Searching crystals that contain magnesium for a chosen mean nearest-neighbour distance

This search goes through 11 crystals that contain magnesium to find one with a mean nearest-neighbour distance of 2.952 Å, within 0.040 Å. The mean nearest-neighbour distance is calculated with PET-MAD-S 1.6 in UPET, one candidate at a time. To guide the choice, the table below gives the known mean atomic mass for every candidate.

```
candidate	structure	mean atomic mass (u)
LiMgN	Pnma	15.08
CaMg2Pb	P4/mmm	73.97
Mg3SeS2	P-3m1	36.00
MgH2	Pa-3	8.77
Cs2MgH2F2	I4/mmm	47.16
Li4Mg8GaAg3	Pm-3m	38.47
LiMgPdSn	F-43m	64.09
MgIn	Amm2	69.56
LaMg2	Cmcm	62.51
Mg10Al3Tl	Cm	37.74
MgCd2AsP	P3m1	71.00
```

Here a trend helps: among crystals that contain magnesium, a higher mean atomic mass mostly goes with a larger mean nearest-neighbour distance, according to earlier results. This guides which candidate to try next.

As a first try, Cs2MgH2F2 gives 2.289 Å.

This is too low, so a crystal with a higher mean atomic mass is taken next: CaMg2Pb, with 73.97 u. It gives 3.228 Å.

Using a straight line through the two latest results, the estimate is a mean atomic mass of about 66.09 u. Of the candidates left, LiMgPdSn (64.09 u) is closest, and its result is 2.796 Å.

Next, we draw a straight line through the last two results. It meets the target near a mean atomic mass of 67.66 u, so we take MgIn, the closest remaining candidate at 69.56 u, and get 3.067 Å.

So far the search has not found a match. From the results and the rule that guided the search, the crystal we want should have a mean atomic mass between 64.09 u and 69.56 u, yet none of the remaining candidates falls in that range. The closest result came from MgIn, with 3.067 Å.